**Finding the pressure that gives CF4 (C2/c) a set volume per atom**

The volume per atom of CF4 (C2/c) depends on the pressure. We look for the setting that gives 12.192 Å³, within 0.100 Å³. Each run uses HSE06+D3 in VASP. The runs exist for 0, 1, 2 and 3 GPa, and for no other settings.

The search starts at 0 GPa, with a result of 13.418 Å³.

Physics points the way here: pressure lowers the volume per atom. With the value too high, we pick 1 GPa. The result is 12.137 Å³. The result is within the tolerance, so no further run is needed.